### Adjusting strain along [001] under uniaxial stress to reach a target density for Ca4Bi2O (I4/mmm)

This search looks for the strain along [001] under uniaxial stress at which the density of Ca4Bi2O (I4/mmm) equals 5.46 g/cm³ within 0.01 g/cm³. Each run is a PBE+D3(BJ) calculation in CP2K 2026.2. The available settings are -3, -1.5, 0, +1.5 and +3 %. I cannot run the calculation at any other value.

The first run, at -1.5 %, gives 5.41 g/cm³. At this point the result was too low. It is known that stretching a crystal usually lowers its density, so the next run used -3 % and gave 5.46 g/cm³. With that, the target is met and no further runs are needed.